The biaxial strain in the (0001) plane is sought at which the density of MgBr2 (CdI2 type) reaches 4.045 g/cm³, within 0.005 g/cm³. This is answered by calculations with LDA in CP2K. Available settings: -1, -0.5, 0, +0.5 and +1 %. No other settings can be run.

The first run is made at 0 %. It gives 4.072 g/cm³.

+0.5 % is chosen next. The reason is that the current value is too high and stretching a crystal usually lowers its density. The run at +0.5 % gives 4.046 g/cm³. The result is close enough to 4.045 g/cm³, and the search is complete.